The question is this. At what pressure does the lattice parameter a of AlP (zinc blende) reach 5.4448 Å, within 0.0050 Å? We answer it with r2SCAN calculations in VASP. Runs are only possible at 0, 1.5, 3 and 6 GPa.

To begin, we take 0 GPa. This yields 5.4725 Å. The current value is too high. It is known that pressure usually shortens the lattice parameters. This points towards 3 GPa, which gives 5.4162 Å. On a straight line through the last two results, the target lies at about 1.5 GPa. At 1.5 GPa, the nearest available setting, we get 5.4434 Å. The target is met, so the search finishes.

The table below lists every run described above, in the order in which they were made.

```
pressure (GPa)   a (Å)
0               5.4725
3               5.4162
1.5             5.4434
```